This search looks for the share of Zn replaced by Cd that gives ZnO (wurtzite) a maximum zone-centre vibration frequency of 530.08 cm⁻¹ ± 4.00 cm⁻¹. The runs are made with r2SCAN in the unnamed plane-wave code. The available settings are limited to 0, 33.3, 66.7, 83.3 and 100 %.

The first run, at 0 %, gives 544.57 cm⁻¹.

The first run used an end setting. Its result is too high. So the remaining candidates all lie on one side. The run at 66.7 % comes next. It yields 528.96 cm⁻¹.

The result is close enough to the target. No further runs are needed.

For exactly 530.08 cm⁻¹, interpolation between the runs gives about 61.9 %.